Using N12-SX in VASP, we calculate the band gap of 11 crystals that contain sulfur one by one until we find a value within 0.10 eV of 3.61 eV. The structures used here were first relaxed with r2SCAN. The tabulated values were then calculated on those fixed structures. The mean atomic mass is already known for every candidate and is listed below.

| candidate | structure | mean atomic mass (u) |
|---|---|---|
| PbSeS | P4/mbm | 106.1 |
| CuSbS2 | Pnma | 62.4 |
| Cu2TeS | I-42d | 71.7 |
| PbS2 | I4/mcm | 90.4 |
| ScGaCu2S4 | I-42m | 46.3 |
| SiS2 | P3_221 | 30.7 |
| Mg2TeS | I-42d | 52.1 |
| GaCu2BS4 | I-42m | 42.0 |
| Hg2TeS | I-42d | 140.2 |
| AlGaCu2S4 | I-42m | 44.0 |
| GaTlCu2S4 | I-42m | 66.2 |

For crystals that contain sulfur, previous results indicate that the band gap mostly falls as the mean atomic mass rises: a higher mean atomic mass tends to mean a smaller band gap. The choice of candidate follows this trend.

Starting with GaTlCu2S4, we obtain 0.61 eV.

To bring the value up toward the target, we try a lower mean atomic mass. SiS2, at 30.7 u, gives 3.65 eV.

This crystal meets the target of 3.61 eV within the tolerance, so it is the one we were looking for, found after two runs.